### Finding the pressure that gives SiO2 (rutile) a chosen minimum direct gap

For SiO2 (rutile), a minimum direct gap of 5.410 eV is targeted, with a tolerance of 0.030 eV. The pressure is varied, and each setting is calculated with revPBE in FLEUR. Structural relaxation preceded these calculations and was done with PBE. Only the settings 0, 3, 6, 9 and 12 GPa are accessible in the calculations.

A first calculation is made at 0 GPa. It yields 5.097 eV. The first run was made at an extreme setting. Its result was too low. This left only the settings on one side as candidates. The next choice was 6 GPa, which gave 5.418 eV. With this result, the target of 5.410 eV is met within the tolerance. The search is complete. Between the runs, the value 5.410 eV is crossed at about 5.85 GPa, according to interpolation.